### Mean nearest-neighbour distance of SrTiO3 (cubic perovskite) as a function of biaxial strain in the (001) plane

This search varies the biaxial strain in the (001) plane for SrTiO3 (cubic perovskite). The target is a mean nearest-neighbour distance of 2.1242 Å, give or take 0.0001 Å. The calculations use rigid-ion Morse in LAMMPS. We can run at -0.75, 0, +0.75 and +1.5 %. No other settings are possible.

The first run, at 0 %, gives 2.1238 Å. The current value is too low. The next setting follows from physics, because stretching a crystal usually moves its atoms apart. We choose +0.75 %. It yields 2.1241 Å. The tolerance is met, so the search ends. It took two runs in total.